I need the biaxial strain in the plane normal to [001] at which Nb (bcc) has a pressure of -1.7 GPa, with a tolerance of 0.3 GPa. To find it I ran LDA calculations in the unnamed code at several settings. Only the following settings can be run: -2.5, -2, -1.5, -1, -0.5, +0.5, +1, +1.5, +2 and +2.5 %.

A first calculation at +1.5 % yields -2.4 GPa. It is known that stretching a crystal lowers the pressure in it. The value I have is too low, so I stepped to -0.5 % on the appropriate side and obtained 0.9 GPa.

A linear estimate from the last two points puts the target near +1.08 %. I ran the closest setting, +1 %, and got -1.6 GPa. That is within tolerance, so I stopped there.

Below is a summary of each run mentioned so far, kept in the order they were made.

```
strain (%)  pressure (GPa)
1.5                   -2.4
-0.5                   0.9
1                     -1.6
```